# Finding the biaxial strain in its plane that gives ZrTi2SnS8 (single layer) its target band gap

We want the biaxial strain in its plane at which the band gap of ZrTi2SnS8 (single layer) comes to 0.37 eV, give or take 0.01 eV. Calculations with PW91 in GPAW should tell us. Structural relaxation was done separately and earlier, with PBEsol. The choice is restricted to the settings we can actually run, which are 0, +1, +2 and +4 %.

We start at 0 % and get 0.30 eV.

The starting run used an end-of-range setting, and the result undershot. Only one side is left to try, so +1 % comes next, with a result of 0.37 eV. The search ends here, since this is within the tolerance. Total: two runs.